**Locating a crystal of specified mean nearest-neighbour distance among crystals of space group Cm that contain sulfur**

Which of 8 crystals of space group Cm that contain sulfur has a mean nearest-neighbour distance of 2.5370 Å, within 0.0070 Å? The mean nearest-neighbour distance is calculated for one candidate at a time with PET-OMAD-S in UPET. The following table gives the known mean atomic mass of every candidate.

<table>
<tr><th>candidate</th><th>mean atomic mass (u)</th></tr>
<tr><td>Sn4Te2SeS5</td><td>80.78</td></tr>
<tr><td>Ge2TeS</td><td>76.23</td></tr>
<tr><td>Cd5SeS4</td><td>76.93</td></tr>
<tr><td>Mg3ZnS4</td><td>33.32</td></tr>
<tr><td>Mg2Cd2Se3S</td><td>67.80</td></tr>
<tr><td>CdPbS2</td><td>95.93</td></tr>
<tr><td>Mg6Cd2SeS7</td><td>42.13</td></tr>
<tr><td>Ge5Te3S2</td><td>81.01</td></tr>
</table>

In earlier results for crystals of space group Cm that contain sulfur, those with a higher mean atomic mass have mostly shown a larger mean nearest-neighbour distance. The search makes use of this.

Ge5Te3S2 is taken first. Its mean nearest-neighbour distance is 2.6297 Å.

The value lies above the target, so Ge2TeS, whose mean atomic mass of 76.23 u is lower, is calculated next, giving 2.5894 Å.

From the last two results, a linear estimate suggests a mean atomic mass of about 70.01 u. The remaining candidate nearest to this is Mg2Cd2Se3S (67.80 u), giving 2.5315 Å.

As the value meets the target of 2.5370 Å within the tolerance, the search ends with this crystal.